Finding the biaxial strain in the plane normal to [001] that gives BN (P6_3/mmc) a desired shortest interatomic distance

The question addressed here is at which biaxial strain in the plane normal to [001] the shortest interatomic distance of BN (P6_3/mmc) reaches 1.477 Å, within 0.005 Å, and it is answered by r2SCAN+rVV10 calculations in the unnamed code. Calculations are available only at -4.4, -3.02, 0 and +2.4 %, so the answer can be given only in terms of these settings.

Starting at -4.4 %, the first run returns 1.380 Å. The present value is too low. Given that stretching a crystal usually moves its atoms apart, the appropriate step is towards -3.02 %, and the run at that setting returned 1.400 Å. A straight line through the last two runs reaches the target at about +2.3 %. The nearest available setting is +2.4 %, which gives 1.478 Å. This lies within the tolerance of the target, and the search therefore ends here.